**Matching a target strain normal to the plane of Sr2CaMgCu4Sb4 (C2/m) through adjustment of the biaxial strain in the (001) plane**

This section seeks the biaxial strain in the (001) plane for which Sr2CaMgCu4Sb4 (C2/m) attains a strain normal to the plane of -0.34 %, allowing a deviation of 0.05 %. The strain normal to the plane is calculated with PET-OMAD-S using UPET. Runs were possible at -1, -0.5, +0.5 and +1 % only, and the discussion below is confined to these settings.

At +0.5 %, the initial calculation yields a value of -0.24 %. At +1 %, the calculation gives -0.49 %. This setting was selected because the preceding value was too high and because a crystal that is stretched in a plane usually gets thinner across it. No available setting reproduces the target of -0.34 % within the tolerance. The target lies between the results for the neighbouring settings +0.5 % and +1 %, yet neither is sufficiently close. The nearer of the two is +0.5 %, with -0.24 %, and a linear interpolation between the two results reaches the target at approximately +0.70 %.